# A target ionisation energy among films with (010) faces

We search 8 films with (010) faces for an ionisation energy of 4.36 eV, within 0.10 eV, calculating one candidate at a time with PBEsol in GPAW. The geometries were taken from an earlier relaxation with HSE06, a method different from the one used here. From earlier calculations, the band gap of each candidate is already known, and the values are listed below.

| candidate | crystal structure | film | band gap (eV) |
|---|---|---|---|
| TaGaO4(010) | P2/c | 11.2 Å | 3.00 |
| GaHO2(010) | Pnma | 5.9 Å | 2.96 |
| BaMgF4(010) | Cmc2_1 | 21.9 Å | 6.42 |
| Ga2In2Te5S(010) | Cm | 4.2 Å | 1.24 |
| Sr2MgSb2(010) | Cmc2_1 | 8.8 Å | 0.84 |
| NbAlO4(010) | P2_12_12 | 9.9 Å | 2.19 |
| Al4GaAsP4(010) | Cm | 7.8 Å | 1.29 |
| Ba2SrS3(010) | Immm | 9.3 Å | 2.10 |

Within films with (010) faces, those with a larger band gap have in earlier results mostly shown a higher ionisation energy, so the band gap serves as a guide when choosing among the candidates.

Beginning with Sr2MgSb2(010), we find an ionisation energy of 3.15 eV.

The result is too low, so we pick Ba2SrS3(010), which has a larger band gap of 2.10 eV. Its calculation gives 4.36 eV.

This is the crystal we were looking for, so the search ends here after two runs.